**Strain along [0001] under uniaxial stress required for a target transverse strain in GaCuTeS (R3m)**

For GaCuTeS (R3m), the strain along [0001] under uniaxial stress is varied until the transverse strain is within 0.04 % of -0.22 %. The runs use PBEsol in VASP. The available settings are limited to -2, -1, +1 and +2 %.

The search begins at -1 %, which gives 0.21 %. So far the result is too high. It is known that a crystal that is stretched in one direction usually shrinks across it. This points to +2 % as the next setting, and it gives -0.38 %. Fitting a straight line to the last two results puts the target near +1.2 %. The run is made at +1 %, the nearest available setting, giving -0.20 %. The result lies close enough to the target of -0.22 %, so no further run is needed.